# Finding the biaxial strain in the (0001) plane that gives CuSe (P6_3/mmc) a chosen density

For CuSe (P6_3/mmc), we look for the biaxial strain in the (0001) plane at which the density equals 5.804 g/cm³ within 0.010 g/cm³. Each run uses PET-OMat-S in UPET. We can run the calculation only at -1.6, -0.8, 0, +0.8 and +1.6 %.

The first run, at -0.8 %, gives 5.875 g/cm³. So far the value is too high. Given that stretching a crystal usually lowers its density, the search turns to +0.8 %, where the calculation yields 5.728 g/cm³.

A straight line through the last two runs reaches the target at about -0.03 %. The nearest available setting is 0 %, and it gives 5.801 g/cm³. The value falls within the tolerance, which concludes the search.

The runs discussed so far are summarised in the following table, in chronological order.

| strain (%) | density (g/cm³) |
|---|---|
| -0.8 | 5.875 |
| 0.8 | 5.728 |
| 0 | 5.801 |